Target: a longitudinal speed of sound of 12.596 km/s for B2PN (P-4m2), within 0.020 km/s. Setting: strain along [001] under uniaxial stress. Method: PBEsol in Quantum ESPRESSO. For this, the options are 0, +1.5, +3 and +4.5 %, with nothing outside that list.

First up is 0 %, giving 12.694 km/s.

Run one used an extreme setting, and its value was too high. That leaves settings on one side only, and +1.5 % comes next, giving 12.597 km/s. This result is within tolerance, and the search is done.